**Finding the biaxial strain in the (001) plane that gives Cd2Bi2S4IBr (Cm) the wanted volume per atom**

At which biaxial strain in the (001) plane does the volume per atom of Cd2Bi2S4IBr (Cm) come to 25.528 Å³, within 0.050 Å³? Calculations with PBEsol in VASP answer this. The settings that can be run are 0, +1.2, +2.4 and +3.6 %, and nothing in between.

The search begins at 0 %, which gives 25.206 Å³. So far the result is too low, and it is known that stretching a crystal usually gives it more volume. The search therefore continues with +2.4 % and obtains 25.866 Å³. Drawing a straight line through the last two results gives an estimate of about +1.2 %. We run at +1.2 %, the nearest available setting, and get 25.522 Å³. Since this is within the tolerance, no further runs are needed. In total the search took three runs.